# Biaxial strain in the (010) plane as a means of setting the minimum direct gap of SiGeO4 (C2)

The following runs, performed with AM05 in VASP, seek the biaxial strain in the (010) plane that brings the minimum direct gap of SiGeO4 (C2) to 3.88 eV, with a tolerance of 0.02 eV. Relaxation of the crystal structures had been carried out beforehand with PBE. Calculations are available only at the following settings: 0, +1, +2 and +3 %.

At 0 %, the initial calculation yields 4.00 eV. At the extreme setting used first, the value was too high. This leaves only the settings on one side to be tried. The run at +1 % gives 3.88 eV. This lies within the tolerance around the target of 3.88 eV, and the search ends after two runs.